# Looking through crystals that contain oxygen for a given density

We look for a density of 6.3 g/cm³, to within 0.1 g/cm³, among 17 crystals that contain oxygen, calculating the candidates one by one with rev-vdW-DF2 in VASP. The mean atomic mass needs no new calculation. The values for all candidates are these:

```
candidate         mean atomic mass (u)
BaSnO2 (P4mm)                       72
VO2 (P4_2/mnm)                      28
LaYO3 (P3m1)                        55
ZnCd2SnO4 (I4mm)                    59
Ti2SeSO (P-6m2)                     45
Bi4Te3O3 (R3m)                     127
ZnCdPbO3 (P4mm)                     72
CdSnO2 (Imma)                       66
GaInO2 (R3m)                        54
TiWO5 (Pmc2_1)                      45
SnO2 (CdI2 type)                    50
MgSn2O3 (Cmme)                      52
Ag2TeO3 (Pma2)                      65
HfMo2O8 (C2/m)                      45
MgCdSn2O4 (Pm)                      55
Pb2SO (P-4m2)                      116
MgSn3O4 (P4/mmm)                    56
```

Within crystals that contain oxygen, earlier results show the mean atomic masses and densities mostly rising together, with a higher mean atomic mass usually meaning a higher density. This is what guides our choice.

1. SnO2 goes first, with a density of 6.1 g/cm³.
2. Since this falls short, the next candidate should have a higher mean atomic mass. We take LaYO3, with 55 u, and get 6.1 g/cm³.
3. The result is below the target, so we pick a crystal with a higher mean atomic mass. ZnCd2SnO4, at 59 u, gives 6.3 g/cm³.

This crystal meets the target of 6.3 g/cm³ within the tolerance, which ends the search after three runs.